## Search for a target density of states near the Fermi level in a set of crystals of space group I4/m

Among 9 crystals of space group I4/m, a crystal with a density of states near the Fermi level of 0.368 states/eV per atom, within 0.020 states/eV per atom, is sought. The candidates are calculated individually with PBE in SIESTA. The candidates and their mean atomic mass, which is already known, are given below.

```
candidate  mean atomic mass (u)
Ni4W                         84
HfNbPb2O6                    78
Ni4Mo                        66
La2AlRuO6                    50
Ti4O5                        30
Sr2TiRuO6                    42
Sr2TiIrS6                    61
Sr2NbRuO6                    47
AlRuBi2O6                    64
```

In earlier results for crystals of space group I4/m, the mean atomic mass and the density of states near the Fermi level mostly rise together, so that a higher mean atomic mass tends to accompany a higher density of states near the Fermi level. This informs the choice of candidate.

The first result, for La2AlRuO6, is 0.441 states/eV per atom. The last value being too high, Sr2NbRuO6 follows, with a lower mean atomic mass of 47 u. It returns 0.356 states/eV per atom. This is the crystal that was sought, and the search ends here.